Task: find the biaxial strain in the (001) plane at which the band gap of NaGdO2 (I4_1/amd) reaches 2.996 eV, within 0.006 eV. Calculations use PBE in the unnamed plane-wave code. No settings other than 0, +1, +2 and +3 % can be run.

A first run at 0 % gives a value of 3.115 eV. With +2 %, the next run gives 3.070 eV. This follows from the first run, which used the outermost setting and returned a value that was too high, so only one side of the range was left to search. The change was in the right direction but too small, so +3 % is run next and gives 2.994 eV. That meets the target of 2.996 eV within the set tolerance, so no further runs are needed.

The table below lists all runs described above, in the order in which they were made.

```
strain (%),band gap (eV)
0,3.115
2,3.070
3,2.994
```